At what biaxial strain in the (0001) plane does NbSi5C6 (P3m1) have an in-plane stress of 4.017 GPa, within 0.900 GPa? This is determined by calculation, using r2SCAN in the unnamed plane-wave code. Calculations can only be run at the following settings: -1.6, -0.8, +0.8 and +1.6 %.

We began at -0.8 %, which gives -4.439 GPa. Because more stretching needs more tensile stress, a value that is too low points towards +1.6 %. That setting is run next and yields 8.354 GPa.

Drawing a straight line through the two most recent results puts the target near +0.79 %. At +0.8 %, the closest available setting, the result is 4.386 GPa. That lies within tolerance, and no further runs are needed.